### Matching an electronic permittivity specification within crystals that contain fluorine

Question: which of 11 crystals that contain fluorine has an electronic permittivity of 2.53, within 0.05? The electronic permittivity is calculated for one candidate at a time with PBE in VASP. Earlier calculations give the band gap for every candidate, as listed below.

```
candidate,structure,band gap (eV)
Li2AgF3,P6_3/mcm,1.72
ZnPtF6,R-3,1.94
KCdF3,cubic perovskite,3.06
KHF2,I4/mcm,6.90
BaBrF,P4/nmm,4.86
MgF2,P4_2/mnm,6.85
BaSrCl2F2,Imma,5.68
PbBIF4,F-43m,2.54
InTlF6,R-3,2.67
LiCdF3,cubic perovskite,2.57
Rb2HfF6,P-3m1,7.11
```

Within crystals that contain fluorine, the band gap and the electronic permittivity have tended to move in opposite directions: those with a larger band gap mostly have a lower electronic permittivity. This informs the choice. The first candidate is BaBrF, and its electronic permittivity comes out as 3.21. Next, MgF2, picked for its larger band gap of 6.85 eV because the last value was too high. It returns 1.97. Linear estimate from the last two results: a band gap of about 5.95 eV. The closest candidate left is BaSrCl2F2, at 5.68 eV, which yields 2.90. After three runs, the search ends without a candidate. The guiding rule and the data collected place the required band gap between 5.68 eV and 6.85 eV, and no remaining untried candidate lies there. Closest result: BaSrCl2F2, with 2.90.